### Selecting from crystals that contain tungsten by formation energy

For 13 crystals that contain tungsten, PBE calculations in Quantum ESPRESSO 7.5 determine the formation energy one crystal at a time until one matches -2.237 eV/atom within 0.090 eV/atom. Each candidate already has a mean nearest-neighbour distance from earlier calculations. The table collects these values.

| candidate | structure | mean nearest-neighbour distance (Å) |
|---|---|---|
| W2MoO9 | P-3m1 | 1.91 |
| Ta2W2CN3 | P3m1 | 2.18 |
| HfWO5 | I4mm | 1.88 |
| WTeO6 | P4/mmm | 1.91 |
| W2C | Pbcn | 2.11 |
| WMoSe6 | P4mm | 2.35 |
| CsWN2F | P4/mmm | 2.24 |
| AlGaWO6 | P-42_1m | 1.92 |
| TiRu2W | P4/mmm | 2.65 |
| WMoSiC | Pmm2 | 2.29 |
| W6Mo | R-3 | 2.75 |
| AlW4C3 | P6_3/mmc | 2.22 |
| FeNiPtW | P4mm | 2.61 |

This trend holds for crystals that contain tungsten in earlier results: as the mean nearest-neighbour distance gets larger, the formation energy mostly gets higher. It guides which candidate comes next.

Ta2W2CN3 comes first and gives a formation energy of -0.442 eV/atom. Too high, so we choose HfWO5, whose mean nearest-neighbour distance is smaller at 1.88 Å. Its result is -2.597 eV/atom. The last two results, joined by a straight line, point to a mean nearest-neighbour distance of about 1.93 Å. Of the candidates left, AlGaWO6 lies closest with 1.92 Å. It gives -2.232 eV/atom. This crystal reaches the target of -2.237 eV/atom within the tolerance, and the search stops.